The aim was to find which of 10 crystals of space group P3m1 that contain iodine has an elastic constant C11 of 114 GPa to within 4 GPa. Candidates were calculated one after another with VASP 6.6.1 at the PBE+D3(BJ) level.

For each candidate, the formation energy obtained in earlier calculations is summarized in the table below.

| candidate | formation energy (eV/atom) |
|---|---|
| Sb2Te2ICl | −0.44 |
| Bi2Te2ICl | −0.56 |
| Ag4I3Cl | −0.39 |
| Zr3HfP4I4 | −0.94 |
| IrAsI | −0.12 |
| Pb2I3Br | −0.98 |
| As2Te2ICl | −0.32 |
| ZrHf3P4I4 | −0.92 |
| RhAsI | −0.29 |
| NaInI4 | −0.85 |

For crystals of space group P3m1 that contain iodine, earlier results indicate that the elastic constant C11 is mostly higher when the formation energy is higher. This relation was applied in selecting the candidates.

1. The first candidate was Pb2I3Br, for which an elastic constant C11 of 25 GPa was obtained.
2. Since the value fell short of the target, RhAsI, with a higher formation energy of −0.29 eV/atom, was calculated next, yielding 116 GPa.

Since this result lies within the tolerance, the search was concluded with this crystal.